The aim is to find the biaxial strain in the (001) plane at which the in-plane stress of ScGaInN3 (Imm2) reaches −2.62 GPa, within 0.40 GPa. Calculations with optB88-vdW in SIESTA answer this. Each calculation must use one of the settings -2.4, -1.2, +1.2 and +2.4 %. Settings outside this list are not available.

A first calculation is made at +2.4 %. It yields 3.11 GPa. The last result was too high. The correction follows from the fact that more stretching needs more tensile stress. The next run was made at +1.2 %. This gave 1.67 GPa. A linear estimate puts the target at roughly −2.4 %. The nearest setting, −2.4 %, gives −3.92 GPa. Drawing a straight line through the last two points places the target near −1.6 %. At −1.2 %, the nearest setting, the result is −1.87 GPa. Between the neighbouring settings −2.4 % and −1.2 %, the result passes the target of −2.62 GPa. Neither of the two results is close enough to count. The closest is the one for −1.2 %, at −1.87 GPa. The target would be reached at about −1.6 % if the result varied linearly between them.